# Search among crystals of space group P1 for a target volume per atom

Goal: among 9 crystals of space group P1, a crystal with a volume per atom of 9.3 Å³ (within 0.7 Å³). Each candidate was run singly with PBEsol in VASP. Known beforehand, the mean atomic mass of each candidate is listed below.

```
candidate         mean atomic mass (u)
Y2Hf3O9                          61.23
ZrH2                             31.08
Sn2PbSb4                        133.09
BaTiO3                           46.64
Hf8Si13                          85.38
ScAl2As3                         53.95
Zr2N                             65.48
Ta4O                            147.96
Ag3Sn2Pb5Bi2Te12                147.76
```

For crystals of space group P1, earlier results showed mean atomic mass and volume per atom rising together: where the mean atomic mass was higher, the volume per atom was mostly larger as well. The candidates were chosen accordingly.

1. A first calculation on Zr2N gave a volume per atom of 15.7 Å³.
2. The last result was above the target. Next was ZrH2, chosen for its lower mean atomic mass of 31.08 u, and it gave 9.0 Å³.

The value fell within the tolerance, so the search ended with this crystal.